For AlGa4As3P2 (R3m), the aim is a minimum direct gap of 0.81 eV, within 0.01 eV. The biaxial strain in the (0001) plane is varied, and each setting is calculated with LDA in VASP. The accessible settings are limited to -1, -0.5, 0, +0.5 and +1 %.

Starting at -1 %, the calculation returns 0.98 eV. The first run used an extreme setting, and its value was too high. Only settings on one side therefore remain. The next run uses -0.5 %. It gives 0.94 eV. A straight line through the last two runs reaches the target at about +1.12 %. The nearest available setting is +1 %, which gives 0.80 eV. This result is within the tolerance. No further run is needed.

The following table summarizes every run in chronological order.

```
strain (%)  minimum direct gap (eV)
-1                             0.98
-0.5                           0.94
1                              0.80
```